At what biaxial strain in the (0001) plane does the Drude plasma energy of Ti2Ga (P6_3/mmc) reach 3.57 eV, within 0.01 eV? We answer this with PBEsol calculations in the unnamed code. We can carry out calculations at -4.5, -3, -1.5 and 0 %, and at no other settings.

The run at 0 % comes out at 3.64 eV. Starting from an extreme setting gave a value above the target. That leaves only the settings on one side, and -1.5 % comes next, at 3.61 eV. Drawing a straight line through the last two results suggests about -3.5 %. The nearest setting we can use is -3 %, giving 3.57 eV. That meets the tolerance, and the search finishes after three runs.